Candidates from crystals that contain tellurium with a required formation energy

This search goes through 12 crystals that contain tellurium to find one with a formation energy of -0.1318 eV/atom within 0.0200 eV/atom. The calculations use PET-OMat-S+D3(BJ) in UPET, one crystal at a time. Previous calculations have established the volume per atom of each candidate. These values are collected here.

| candidate | volume per atom (Å³) |
|---|---|
| MnBi2Te2Se2 (R-3m) | 28.362 |
| HgPbTe2 (R3m) | 37.242 |
| GaIn3Te4 (P3m1) | 33.715 |
| AlGaCu2Te4 (I-4) | 26.864 |
| ZnHg4Te5 (R3m) | 33.761 |
| LiInTe2 (R3m) | 31.674 |
| WMoTeSe3 (Pmn2_1) | 21.067 |
| Ga6In6TeSe5S6 (P31m) | 25.780 |
| Bi3Te2Se (P3m1) | 32.402 |
| Zn2BeHgTe4 (I-42m) | 28.028 |
| In3Sb3Te5Se4 (Cm) | 28.511 |
| ScSb3Te3Se3 (R3m) | 28.195 |

Earlier results for crystals that contain tellurium show that those with a larger volume per atom mostly have a higher formation energy. This guides the choice of the next candidate.

The search begins with AlGaCu2Te4. Its calculated formation energy is -0.2295 eV/atom.

This is too low, so a crystal with a larger volume per atom is next: In3Sb3Te5Se4, whose volume per atom is 28.511 Å³. It gives -0.2730 eV/atom.

This does not follow the rule of thumb: In3Sb3Te5Se4 takes the result away from the target. Other factors besides the volume per atom play a part, and the search goes on. To bring the value up, we go to a larger volume per atom. The candidate Bi3Te2Se, at 32.402 Å³, gives -0.2211 eV/atom.

To bring the value up, we go to a larger volume per atom. The candidate ZnHg4Te5, at 33.761 Å³, gives -0.1317 eV/atom.

This crystal therefore meets the requirement, which completes the search.